At which share of In replaced by Sc does the volume per atom of LaInO3 (Pnma) reach 13.221 Å³? A deviation of 0.040 Å³ is allowed. The runs use PBEsol in VASP 6.6.1. The settings at which a calculation may be performed are restricted to 0, 25, 50, 75 and 100 %.

At 0 %, the first run yields 13.932 Å³. The first run used a setting at one end of the range. Its result was too high. Only settings on one side remain. The next run uses 25 %. It gives 13.726 Å³. A straight line through the last two runs reaches the target at about 86 %. The nearest available setting is 75 %. It gives 13.311 Å³. The direction was right. The step was too short. So 100 % is next, and it gives 13.105 Å³. Here the search stops without success. The results for 75 % and 100 % lie on either side of 13.221 Å³. No setting sits between these two. Neither result falls within the tolerance. Of the two, 75 % is closer, giving 13.311 Å³. A linear estimate places the target near 86 %.